## Matching a wanted maximum zone-centre phonon frequency without LO shift within crystals of four elements

The aim is to find, among 10 crystals of four elements, one whose maximum zone-centre phonon frequency without LO shift comes to 755.12 cm⁻¹, within 20.00 cm⁻¹. I ran PET-MAD-S 1.6 in UPET for one candidate at a time.

Earlier calculations give the volume per atom for all candidates. I list them below.

| candidate | structure | volume per atom (Å³) |
|---|---|---|
| CuGeAsTe | R3m | 24.71 |
| WTeSO9 | P3m1 | 11.80 |
| AlGa3Bi3P | Cm | 28.90 |
| NaTlGeF6 | F-43m | 15.71 |
| AlGa5As2N4 | P3m1 | 14.53 |
| AlGa3Sb3P | Pmm2 | 26.64 |
| La2Ga4Pd3Ir | P4mm | 19.41 |
| Al3GaIn2P6 | Cm | 22.12 |
| MgGaInO4 | R3m | 11.59 |
| SrHfB2C2 | P-3m1 | 10.40 |

Earlier results show that, among crystals of four elements, a larger volume per atom mostly goes with a lower maximum zone-centre phonon frequency without LO shift. This guided which candidate I tried next.

First I calculated CuGeAsTe and got 245.07 cm⁻¹.

That is too low, so I moved to a crystal with a smaller volume per atom: WTeSO9, at 11.80 Å³. It gave 1054.55 cm⁻¹.

A linear estimate from the last two results points to a volume per atom of about 16.58 Å³. Among those left, NaTlGeF6 with 15.71 Å³ comes closest, and its result was 601.59 cm⁻¹.

From a linear estimate through the last two results, the target lies near a volume per atom of 14.38 Å³. The closest remaining candidate is AlGa5As2N4, at 14.53 Å³. It gave 742.38 cm⁻¹.

The value is close enough to 755.12 cm⁻¹, so this crystal is the one I wanted, found after four runs.